The task was to identify, among 13 films with (010) faces, a crystal with a minimum direct gap of 2.707 eV ± 0.100 eV. I calculated candidates one by one using PBEsol in VASP. Earlier calculations provide the mean nearest-neighbour distance for all candidates. I list them here.

```json
[
  {"candidate": "ZrTiO4(010)", "crystal structure": "P2_1/m", "film": "5.8 Å", "mean nearest-neighbour distance (Å)": 1.855},
  {"candidate": "GeTe2O6(010)", "crystal structure": "P2_1/c", "film": "6.9 Å", "mean nearest-neighbour distance (Å)": 1.909},
  {"candidate": "Li2ScBiS4(010)", "crystal structure": "C2/m", "film": "3.8 Å", "mean nearest-neighbour distance (Å)": 2.401},
  {"candidate": "Ag2Se(010)", "crystal structure": "Cmcm", "film": "15.5 Å", "mean nearest-neighbour distance (Å)": 2.517},
  {"candidate": "Sr3As4(010)", "crystal structure": "Fdd2", "film": "13.3 Å", "mean nearest-neighbour distance (Å)": 2.757},
  {"candidate": "AlGa2N3(010)", "crystal structure": "Imm2", "film": "4.7 Å", "mean nearest-neighbour distance (Å)": 1.854},
  {"candidate": "Mg5ZnO6(010)", "crystal structure": "Cmmm", "film": "12.7 Å", "mean nearest-neighbour distance (Å)": 2.098},
  {"candidate": "Al3GaS6(010)", "crystal structure": "Cm", "film": "7.2 Å", "mean nearest-neighbour distance (Å)": 2.233},
  {"candidate": "MgSnO2(010)", "crystal structure": "P2_1/m", "film": "7.0 Å", "mean nearest-neighbour distance (Å)": 2.022},
  {"candidate": "Al3InBi3As(010)", "crystal structure": "Cm", "film": "8.9 Å", "mean nearest-neighbour distance (Å)": 2.630},
  {"candidate": "Al4GaSb5(010)", "crystal structure": "Imm2", "film": "10.9 Å", "mean nearest-neighbour distance (Å)": 2.655},
  {"candidate": "Sc3Al2N5(010)", "crystal structure": "Immm", "film": "6.6 Å", "mean nearest-neighbour distance (Å)": 2.101},
  {"candidate": "Sc2AlIn2N5(010)", "crystal structure": "Imm2", "film": "9.1 Å", "mean nearest-neighbour distance (Å)": 2.172}
]
```

I guide the choice by a trend seen in earlier results for films with (010) faces: those with a larger mean nearest-neighbour distance mostly have a smaller minimum direct gap. I started with Sc2AlIn2N5(010) and obtained 1.140 eV. The result is below the target. Next came ZrTiO4(010), with a smaller mean nearest-neighbour distance of 1.855 Å, which gave 4.030 eV. By a linear estimate from the last two results, the target corresponds to a mean nearest-neighbour distance near 2.000 Å. The closest candidate left is MgSnO2(010), at 2.022 Å. It gave 1.717 eV. A straight line through the last two results puts the target at a mean nearest-neighbour distance of about 1.951 Å. Of the remaining candidates, GeTe2O6(010) comes nearest (1.909 Å), and it gave 2.638 eV. That matches the target of 2.707 eV within the tolerance, so this is the crystal I was after.